At what biaxial strain in the (0001) plane does the mean nearest-neighbour distance of CaCuP (P6_3/mmc) reach 2.576 Å, within 0.003 Å? Calculations with r2SCAN in VASP answer the question. Runs were possible at a fixed set of values, namely -1.5, -0.75, 0, +0.75 and +1.5 %.

The search begins at 0 %, which gives 2.560 Å. The value stands too low at this point. Because stretching a crystal usually moves its atoms apart, the right move is clear. The search goes to +1.5 %. There it finds 2.588 Å. By a linear estimate, the target lies near +0.86 %. The next run uses the closest setting, +0.75 %. It returns 2.574 Å. That is within the tolerance, so the search ends here.

The table below lists every run described above, in the order in which it was made.

```
strain (%)  mean nearest-neighbour distance (Å)
0                                         2.560
1.5                                       2.588
0.75                                      2.574
```